Out of 13 crystals that contain boron, which has a transverse speed of sound of 6.5 km/s, within 0.2 km/s? I computed candidates one after another with GFN1-xTB in tblite 0.8.0.

The mean nearest-neighbour distance of every candidate is already known from previous calculations:

| candidate | structure | mean nearest-neighbour distance (Å) |
|---|---|---|
| B4P3N | P-43m | 1.80 |
| B6P5N | P31m | 1.82 |
| BAs | rock salt | 2.26 |
| B6As2PN3 | P31m | 1.72 |
| B3PN2 | Cmc2_1 | 1.66 |
| B4AsN3 | P-43m | 1.69 |
| Ga5BAs6 | P3m1 | 2.38 |
| B4AsP3 | I-42m | 1.99 |
| AlB3P2N2 | Cm | 1.76 |
| BP | R-3m | 1.85 |
| B6AsP2N3 | P31m | 1.71 |
| B8P3N5 | Cm | 1.67 |
| B4As3N | P-43m | 1.84 |

The choice uses a trend from earlier results for crystals that contain boron: where the mean nearest-neighbour distance is larger, the transverse speed of sound is mostly lower. First candidate B3PN2, result 8.6 km/s. Above the target. A larger mean nearest-neighbour distance is tried with B4AsP3 (1.99 Å), which gives 6.1 km/s. As the value fell short of the target, BP, whose mean nearest-neighbour distance is smaller at 1.85 Å, was calculated next and gave 6.6 km/s. So the answer is BP, with 6.6 km/s for a target of 6.5 km/s, found in three runs.